Sought is the share of K replaced by Cs at which KH (rock salt) has a Debye temperature of 151.26 K, within 7.00 K. Calculations with PBEsol in Quantum ESPRESSO are used. The settings available for runs are limited to 0, 25, 75 and 100 %.

At 25 %, a value of 239.30 K is obtained. The value is too high. To find which way to go, a run at 0 % is made, giving 321.35 K.

A linear estimate from the last two runs puts the target near 52 %. At 75 %, the closest setting available, 169.41 K is obtained. Since the target has not yet been reached in this direction, 100 % is taken next, with the result 150.83 K. The target of 151.26 K is thus met within the tolerance, and the search is concluded after four runs.

The runs are summarised in the following table, in order of execution.

| share replaced (%) | elastic Debye temperature (K) |
|---|---|
| 25 | 239.30 |
| 0 | 321.35 |
| 75 | 169.41 |
| 100 | 150.83 |